Determination of the share of Cd replaced by Zn that gives Cd5Se2S3 (Cm) a prescribed lattice parameter a

This entry determines the share of Cd replaced by Zn at which Cd5Se2S3 (Cm) attains a lattice parameter a of 13.5124 Å, within a tolerance of 0.0400 Å. The calculations use Stillinger-Weber and were run in LAMMPS 22 Jul 2025. The available settings are restricted to 0, 40, 60, 80 and 100 %, and no intermediate values can be computed.

A first calculation at 100 % yields 13.0382 Å. The first run used a setting at one end of the available range, and its result was too low. Only settings on one side therefore remain, and the next run uses 60 %, which gives 13.3510 Å. According to a straight line through the last two points, the target lies at about 39 %. Of the available settings, 40 % is nearest. It yields 13.5077 Å. This result agrees with the target of 13.5124 Å within the tolerance, and the search ends after three runs.

The table below records each run in the sequence in which it was performed.

| share replaced (%) | a (Å) |
|---|---|
| 100 | 13.0382 |
| 60 | 13.3510 |
| 40 | 13.5077 |